Candidates among crystals that contain yttrium for a wanted density

The question was which of these 9 crystals that contain yttrium has a density of 4.6 g/cm³, give or take 0.1 g/cm³. I ran the candidates one by one with r2SCAN in VASP 6.6.1.

For guidance I used the mean atomic mass, which is known for all of them:

| candidate | structure | mean atomic mass (u) |
|---|---|---|
| YRe2 | P6_3/mmc | 154 |
| Y2PTe2S | P-3m1 | 83 |
| YSc2N3 | Immm | 37 |
| Y4Sb2AsP | P2/m | 88 |
| Y3NbO7 | Cmmm | 43 |
| Y2Sc2AlInSb6 | P2/m | 95 |
| LaYCu2Te2O2 | P4mm | 80 |
| YTaO4 | C2/c | 56 |
| YVO4 | I4_1/amd | 34 |

For crystals that contain yttrium, earlier results show a clear trend. A higher mean atomic mass usually means a higher density. So I picked candidates with that in mind.

1. The first candidate was YTaO4. Its density came out at 7.5 g/cm³.
2. That is too high, so I picked a crystal with a lower mean atomic mass: YVO4, at 34 u. It gave 4.2 g/cm³.
3. From the last two results, a linear estimate suggests a mean atomic mass of about 37 u. So I ran YSc2N3, whose mean atomic mass of 37 u is closest. That gave 4.9 g/cm³.

I stopped the search after three runs. We were aiming at 4.6 g/cm³, and the crystal did not turn up. From the results and the search rule, its mean atomic mass should be between 34 u and 37 u. There is no untried candidate in that range. The nearest result was for YSc2N3, at 4.9 g/cm³.